# Crystals of space group Cmmm that contain oxygen: looking for a chosen formation energy

Among 10 crystals of space group Cmmm that contain oxygen, we want one whose formation energy comes to -3.40 eV/atom, within 0.05 eV/atom. Calculations run one candidate at a time with r2SCAN+D3(BJ)-ATM in the unnamed plane-wave code. The table below lists the mean nearest-neighbour distance for each candidate, taken from earlier calculations.

| candidate | mean nearest-neighbour distance (Å) |
|---|---|
| Ta2O5 | 1.9308 |
| Sc2TaNbO8 | 1.9914 |
| SrCaTi2O6 | 2.0612 |
| HfTiO4 | 1.9830 |
| SrCaZr2O6 | 2.1747 |
| Ba3Ti2SnO9 | 2.1500 |
| SiGeO4 | 1.8003 |
| TiIrO4 | 1.9687 |
| SrCaHf2O6 | 2.1614 |
| ZrHfO4 | 2.0888 |

Past results for crystals of space group Cmmm that contain oxygen point the way: a larger mean nearest-neighbour distance has mostly come with a lower formation energy, and the choice follows from that. First up is SrCaTi2O6, with a formation energy of -3.47 eV/atom. Below the target. Sc2TaNbO8 has a smaller mean nearest-neighbour distance, 1.9914 Å, and gives -3.39 eV/atom. This is the crystal we were looking for, so the search stops here.